**The pressure at which SrO (rock salt) has the wanted mean nearest-neighbour distance**

Goal: find the pressure at which SrO (rock salt) has a mean nearest-neighbour distance of 2.55 Å (±0.01 Å). All runs used r2SCAN in GPAW. Runs are only available at 0, 5, 10 and 20 GPa.

I started at 0 GPa and got 2.58 Å.

So far the result is too high. Because pressure usually brings the atoms closer together, the setting moves to 10 GPa, which gives 2.51 Å.

Drawing a straight line through the last two results gives about 4.3 GPa. At 5 GPa, the closest setting, the result is 2.54 Å.

That meets the target of 2.55 Å within the tolerance, so no further runs are needed.

Every run above is in the table below, in the order it was made.

| pressure (GPa) | mean nearest-neighbour distance (Å) |
|---|---|
| 0 | 2.58 |
| 10 | 2.51 |
| 5 | 2.54 |